Finding the strain along [11-20] under uniaxial stress that gives ScGaN2 (R-3m) a chosen density

The strain along [11-20] under uniaxial stress is varied until the density of ScGaN2 (R-3m), calculated with PBEsol in VASP 6.6.1, lies within 0.008 g/cm³ of 5.704 g/cm³. The choice is limited to -3, -1.5, 0, +1.5 and +3 %, since runs are possible only there.

At 0 %, the first run gives 5.749 g/cm³. +1.5 % comes next and gives 5.710 g/cm³. It was chosen because the value so far is too high and stretching a crystal usually lowers its density. That is close enough to 5.704 g/cm³. The search needed two runs in all.